Our task is to find, among 8 crystals that contain germanium, a crystal with a density of states near the Fermi level of 0.132 states/eV per atom, within 0.010 states/eV per atom. Each candidate is calculated in turn with r2SCAN, using GPAW. The geometries entering these calculations come from a prior relaxation with r2SCAN+rVV10. As a guide, the following table gives the known mean atomic mass of each candidate.

| candidate | structure | mean atomic mass (u) |
|---|---|---|
| Ge2SnC | P3m1 | 69 |
| SiGeC | P-3m1 | 38 |
| GeC | P3m1 | 42 |
| SiGe2C | P-6m2 | 46 |
| GeH4 | Cmcm | 15 |
| Si2GeC3 | P3m1 | 27 |
| Ge2PbC | P3m1 | 91 |
| MgGe2 | rutile | 57 |

Since earlier results for crystals that contain germanium mostly pair a higher mean atomic mass with a higher density of states near the Fermi level, we can use the mean atomic mass to steer the search among these candidates. The search opens with MgGe2, whose calculated density of states near the Fermi level is 0.403 states/eV per atom. As the last result is too high, we pick GeH4, whose mean atomic mass of 15 u is lower, and find 0.126 states/eV per atom. That falls within the tolerance, so the search ends here with this crystal after two runs.